We seek the pressure for which the lattice parameter c of Mg3H4Se5 (P-3m1) equals 14.642 Å within 0.050 Å. The calculations are done with PBE+D3(BJ) using VASP 6.6.1. The set of possible settings was limited to 0, 2, 4 and 6 GPa.

At 0 GPa, the calculation yields 15.121 Å. The value obtained so far is too high. Since pressure usually shortens the lattice parameters, the search moves to 2 GPa. This run gives 14.620 Å. This value meets the target of 14.642 Å within the tolerance. The search is complete.